A worked example: biaxial strain in the (100) plane and the density of Zr2Hf5C7 (C2/m)

The task is to find the biaxial strain in the (100) plane at which Zr2Hf5C7 (C2/m) has a density of 11.347 g/cm³. A result within 0.030 g/cm³ counts. We use PET-OMAD-S in UPET. The answer must come from the settings we can actually run. Those are -3, -2, -1 and 0 %, and only those.

We start at 0 %. The result is 11.102 g/cm³.
Physics tells us that stretching a crystal usually lowers its density. The value is too low, so we step to -2 %. The result is 11.411 g/cm³.
The runs at -2 % and 0 % sit on either side of the target. A setting between them is next: -1 %. It gives 11.251 g/cm³.
Neither -2 % nor -1 % works. They are neighbouring settings, and the target of 11.347 g/cm³ lies between their results, but outside the tolerance of each. The best we can offer is -2 %, with 11.411 g/cm³. A straight line between the two points crosses the target at about -1.6 %.